In this example we search among 13 crystals of space group P-3m1 that contain sulfur. The goal is a volume per atom of 28.651 Å³, within 0.400 Å³. We run LDA calculations in CP2K, one candidate after another. We already know the mean atomic mass of each candidate. They are shown in the table below.

| candidate | mean atomic mass (u) |
|---|---|
| GeSeS | 61.2 |
| Mo2Se3S | 76.8 |
| CdPb2Te2S | 135.7 |
| Al2S3 | 30.0 |
| In2Se2S | 83.9 |
| VSnS4 | 49.6 |
| Sn6SeS5 | 79.3 |
| Ga2SeS | 62.6 |
| In2S3 | 65.2 |
| Bi2SbTe2S | 137.8 |
| TiSnS4 | 49.1 |
| ZrTiSe2S2 | 60.2 |
| La2SO2 | 68.4 |

The mean atomic mass is a good guide here. For crystals of space group P-3m1 that contain sulfur, earlier results show that a higher mean atomic mass mostly means a larger volume per atom. We choose candidates with this in mind. The search starts at ZrTiSe2S2. There the volume per atom is 20.543 Å³. This falls short of the target. Next we look for a higher mean atomic mass. We take CdPb2Te2S, whose mean atomic mass is 135.7 u. It yields 27.579 Å³. The result is below what we want. We turn to Bi2SbTe2S, which has a higher mean atomic mass of 137.8 u. Its calculation gives 28.518 Å³. So this crystal matches the target of 28.651 Å³. We can stop the search now.